Goal: find the pressure at which Ga3B2Sb2P3 (R3m) has a lattice parameter a of 3.8158 Å (±0.0080 Å). All runs used PBE in SIESTA. Runs are only available at 0, 2, 4 and 8 GPa.

I started at 4 GPa and got 3.7633 Å.

Pressure usually shortens the lattice parameters. With the current value too low, that points to 2 GPa, and the run there gives 3.8000 Å.

Right direction, but not far enough, so next is 0 GPa: 3.8395 Å.

No setting reaches 3.8158 Å within the tolerance. 0 GPa and 2 GPa are neighbours and bracket it, but both miss. The closest is 2 GPa with 3.8000 Å, and a straight line between the two results crosses 3.8158 Å at about 1.2 GPa.